# Search over biaxial strain in the (001) plane for a prescribed in-plane stress of PbS (rock salt)

At which biaxial strain in the (001) plane does PbS (rock salt) attain an in-plane stress of -1.5 GPa, within a tolerance of 0.1 GPa? Calculations with PBE in VASP 6.6.1 are used to answer this. Runs can be carried out at -1, -0.5, +0.5 and +1 % only.

The first run, at +0.5 %, gives 0.7 GPa. The present value is too high. As more stretching needs more tensile stress, the appropriate next setting is -0.5 %. The calculation at this setting gives -0.7 GPa. The straight line through the two latest results crosses the target at about -1.07 %. Accordingly, the next run is made at -1 %, the closest available setting. It gives -1.5 GPa. As this lies within the tolerance, the search terminates here.

A complete record of the runs described above, in the order of execution, is given below.

| strain (%) | in-plane stress (GPa) |
|---|---|
| 0.5 | 0.7 |
| -0.5 | -0.7 |
| -1 | -1.5 |